## Thickness of a film with (11-20) faces required for a given minimum direct gap of CdHgTeSe (P3m1)

This memo describes a search for the thickness of a film with (11-20) faces at which CdHgTeSe (P3m1) has a minimum direct gap of 2.5 eV, with a tolerance of 0.1 eV. The calculations use HSEsol in the unnamed code. Structural relaxation was carried out in advance with PBE, not with the method used for the values reported here. Only the following settings can be evaluated: 4.5, 6.8, 9.1 and 11.4 Å.

At 11.4 Å, the initial run gives 1.5 eV.

The first run used the setting at one end of the available range, and its result was too low. Only settings on one side therefore remain, and the next run uses 6.8 Å. It gives 2.0 eV.

The last step went in the right direction but not far enough. The next run, at 4.5 Å, gives 2.5 eV.

This is within the tolerance of the target, and the search ends.

For reference, the complete set of runs is tabulated below in the sequence in which they were carried out.

<table>
<tr><th>thickness (Å)</th><th>minimum direct gap (eV)</th></tr>
<tr><td>11.4</td><td>1.5</td></tr>
<tr><td>6.8</td><td>2.0</td></tr>
<tr><td>4.5</td><td>2.5</td></tr>
</table>